### Exercise: screening crystals that contain aluminium for a target formation energy

Our target is a formation energy of -0.291 eV/atom, with a tolerance of 0.050 eV/atom. The candidates are 9 crystals that contain aluminium. We compute their formation energies one by one with PET-OMAD-S in UPET. Earlier calculations provide one number per candidate, the volume per atom. The table shows them.

| candidate | structure | volume per atom (Å³) |
|---|---|---|
| Ti2AlN | P6_3/mmc | 12.9 |
| Y2Sc2AlN5 | Cm | 12.1 |
| AlGaSbN | Pmm2 | 18.2 |
| Ti4Al3Cu | I4/mmm | 15.2 |
| ZnAl4Pd | I422 | 15.8 |
| Al2In3AsP2N2 | Pm | 19.4 |
| AlIn4As3N2 | R3m | 21.5 |
| Al8CuRuMo2 | Pmm2 | 17.5 |
| Y2AlN3 | C2/m | 12.7 |

For crystals that contain aluminium, earlier results link the volume per atom to the formation energy. A larger volume per atom mostly comes with a higher formation energy. The search follows this trend.

The search begins with Al2In3AsP2N2, which gives -0.216 eV/atom. That value is too high. A smaller volume per atom should help, so we try AlGaSbN (18.2 Å³). The result is -0.184 eV/atom. This is unexpected. The result for AlGaSbN is further from the target, although its volume per atom pointed the other way. Other factors besides the volume per atom must matter. We carry on. We are above the target. We therefore move to a smaller volume per atom. The candidate Al8CuRuMo2 has 17.5 Å³ and gives -0.110 eV/atom. For Al8CuRuMo2, the value went the wrong way. So the volume per atom does not fully determine the outcome. The search goes on. We are above the target. We therefore move to a smaller volume per atom. The candidate ZnAl4Pd has 15.8 Å³ and gives -0.289 eV/atom. This is within the tolerance. So this crystal is the one we were looking for.